Pressure as a control on the mean nearest-neighbour distance of WMo3Te8 (Imm2)

I sought the pressure at which the mean nearest-neighbour distance of WMo3Te8 (Imm2) comes to 2.693 Å with a tolerance of 0.002 Å, running r2SCAN+rVV10 calculations in VASP 6.6.1 at several settings. The available data are limited to the settings 0, 1.5, 3, 4.5 and 6 GPa.

The first run, at 0 GPa, gives 2.724 Å.

The value so far is too high. Since pressure usually brings the atoms closer together, I move to 1.5 GPa, which gives 2.716 Å.

Drawing a straight line through the two most recent points, I expect the target at about 5.8 GPa. The nearest setting I can use is 6 GPa, giving 2.694 Å.

The result falls within the tolerance, and three runs were enough to reach it.